# Crystals of space group P4/mmm: search for a given formation energy

We searched 11 crystals of space group P4/mmm for one with a formation energy of −1.063 eV/atom (within 0.080 eV/atom). Candidates were calculated one after another with r2SCAN in VASP.

Each candidate's mean nearest-neighbour distance had been calculated earlier. These values are given below.

```
candidate,mean nearest-neighbour distance (Å)
Ag2ClF,2.54
Re5Mo3,2.70
VInPb2O6,2.10
TiPbSO2,2.23
TaRh,2.79
CsHgIBr2,3.10
Mg2ZnCuO4,2.10
Ga2Cu,2.51
LiAgO,2.07
HfMoN2,2.21
GaInAs2,2.79
```

Earlier results for crystals of space group P4/mmm showed that those with a larger mean nearest-neighbour distance mostly have a higher formation energy. This guided the choice of candidates.

For TaRh, the first candidate, the result was −0.494 eV/atom. Since the result was too high, we chose Ga2Cu, with a smaller mean nearest-neighbour distance (2.51 Å). Its result was −0.077 eV/atom. Ga2Cu did not follow the rule of thumb: its result lay further from the target. The mean nearest-neighbour distance was not all that mattered, so we kept going. Since the result was too high, we chose LiAgO, with a smaller mean nearest-neighbour distance (2.07 Å). Its result was −1.031 eV/atom. It was within the tolerance, so this crystal was the one sought and the search stopped.